For 10 crystals of space group P4/mmm that contain molybdenum, the question is which one reaches a density of states near the Fermi level of 0.69 states/eV per atom within 0.01 states/eV per atom. One candidate after another is calculated with r2SCAN, using VASP 6.6.1.

Each candidate's mean atomic mass, known beforehand, is given in the following table.

| candidate | mean atomic mass (u) |
|---|---|
| TaNb4Mo5 | 103 |
| Na2TiMoO6 | 29 |
| ZrMoCN | 53 |
| Ta5W4Mo | 174 |
| ZrMoN2 | 54 |
| AlCuMo2 | 71 |
| TaAlW4Mo2 | 142 |
| HfMoN2 | 76 |
| TaCo6Mo | 79 |
| TiMoN2 | 43 |

Earlier results for crystals of space group P4/mmm that contain molybdenum show that those with a higher mean atomic mass mostly have a higher density of states near the Fermi level, and this guides the choice. The first candidate is Na2TiMoO6, with a calculated density of states near the Fermi level of 0.08 states/eV per atom. A higher mean atomic mass is needed after this low result, and Ta5W4Mo, at 174 u, is calculated next, giving 0.70 states/eV per atom. With a result of 0.70 states/eV per atom, Ta5W4Mo meets the target of 0.69 states/eV per atom, and the search ends after two runs.